At what strain along [1-100] under uniaxial stress does HfSnSeS3 (P3m1) reach a volume per atom of 23.34 Å³, within 0.02 Å³? I worked it out with rev-vdW-DF2 calculations in Quantum ESPRESSO. The only settings I can do runs at are -1.2, 0, +1.2 and +2.4 %.

I started at -1.2 % and got 23.18 Å³.

So far the value is too low. We know that stretching a crystal usually gives it more volume, so the next setting I tried was 0 %. It gave 23.33 Å³. This is close enough to 23.34 Å³, so no further runs were needed.